At what biaxial strain in the (0001) plane does the mean nearest-neighbour distance of In2S3 (R-3m) equal 2.590 Å to within 0.001 Å? This is determined by PBE+D3(BJ) calculations in VASP. Runs can be performed at -1.5, -0.75, 0, +0.75 and +1.5 %, and at no other setting.

Run 1: at 0 %, result 2.583 Å. It is known that stretching a crystal usually moves its atoms apart. With the present value too low, the next run uses +1.5 % and gives 2.598 Å.

Assuming a straight line through the last two results, the target lies near +0.70 %. The run is made at the closest available setting, +0.75 %, and gives 2.590 Å. The tolerance is met, and no further runs are needed. The search took three runs.